The search here runs through 11 crystals that contain selenium, looking for a band gap of 0.824 eV within 0.080 eV. Each candidate is calculated in turn with PBE+D3(BJ)+U, using VASP.

The table below lists the mean atomic mass of each candidate, known beforehand.

| candidate | mean atomic mass (u) |
|---|---|
| ZnCdSe2 (P3m1) | 83.9 |
| Zn4Se3S (P-43m) | 66.3 |
| MgZn3Cd2Se3S3 (P31m) | 64.9 |
| Hg4Se3S (P-43m) | 133.9 |
| Mg2Zn3CdSe3S3 (P31m) | 57.5 |
| ZnCdSeS (P3m1) | 72.2 |
| MgZnSe2 (P3m1) | 61.9 |
| ZnHgSe2 (R3m) | 106.0 |
| MgZnSeS (P3m1) | 50.2 |
| MgZn3Cd2Se6 (P31m) | 76.6 |
| Mg2Zn3CdSe6 (P31m) | 69.2 |

Among crystals that contain selenium, a higher mean atomic mass has mostly gone together with a smaller band gap in earlier results, and that pattern guides the search.

To begin, Zn4Se3S is calculated. Its band gap is 1.829 eV.

Above the target, then. Next in line is ZnHgSe2, chosen for its higher mean atomic mass of 106.0 u, and it gives 0.000 eV.

The last two points suggest, along a straight line, a mean atomic mass near 88.1 u. Among those left, ZnCdSe2 is closest at 83.9 u, and its result is 0.824 eV.

This is the crystal the search was looking for, found after three runs.